### Search for a target work function among films with (110) faces that contain bismuth

Using PBEsol in the unnamed plane-wave code, the work function is calculated for candidates from a set of 10 films with (110) faces that contain bismuth, one after another, until one reaches 4.28 eV within 0.05 eV.

For each candidate, the mean nearest-neighbour distance has already been calculated. These values are given in the table that follows.

\begin{tabular}{lrrr}
\hline
candidate & crystal structure & film & mean nearest-neighbour distance (Å) \\
\hline
Ga5Bi3Sb2(110) & – & 11 Å, Sb at the surface & 2.69 \\
Na3Bi(110) & Fm-3m & 10.8 Å & 3.19 \\
LaBiTe2O(110) & P4/nmm & 6.4 Å & 2.68 \\
Ga5Bi3As2(110) & – & 11 Å, As at the surface & 2.59 \\
LaBi2(110) & Cmce & 4.6 Å & 3.10 \\
Ti10Ta5Bi3As2(110) & – & 12 Å, As at the surface & 2.76 \\
Ni3Sn2Bi2(110) & C2/m & 7.7 Å & 2.55 \\
LiMgBi(110) & half-Heusler & 11.4 Å & 2.79 \\
YNiBi(110) & half-Heusler & 11.3 Å & 2.68 \\
Ga5Bi3P2(110) & – & 11 Å, P at the surface & 2.54 \\
\hline
\end{tabular}

In earlier results for films with (110) faces that contain bismuth, those with a larger mean nearest-neighbour distance mostly had a smaller work function. The search relies on this trend when choosing candidates.

The calculation for Ga5Bi3P2(110), the first candidate, gives 4.81 eV.

Since the result is above the target, a crystal with a larger mean nearest-neighbour distance is chosen next. This is LiMgBi(110), whose mean nearest-neighbour distance is 2.79 Å, and its result is 3.30 eV.

The last two results, joined by a straight line, indicate a mean nearest-neighbour distance of about 2.63 Å. The next candidate is therefore Ga5Bi3As2(110), whose mean nearest-neighbour distance of 2.59 Å is closest, and the calculation gives 4.54 eV.

Because the last result is too high, the search moves to a crystal with a larger mean nearest-neighbour distance, namely Ga5Bi3Sb2(110) (2.69 Å). The result is 4.34 eV.

A straight line through the last two results places the target at a mean nearest-neighbour distance of about 2.72 Å. Of the remaining candidates, Ti10Ta5Bi3As2(110) comes nearest, with 2.76 Å, and it gives 4.17 eV.

The interval from 2.69 Å to 2.76 Å is where, according to the results and the guiding rule, the mean nearest-neighbour distance of the wanted crystal should lie. None of the candidates not yet computed falls inside it, and the search therefore ended without a result. Its closest approach was Ga5Bi3Sb2(110), at 4.34 eV.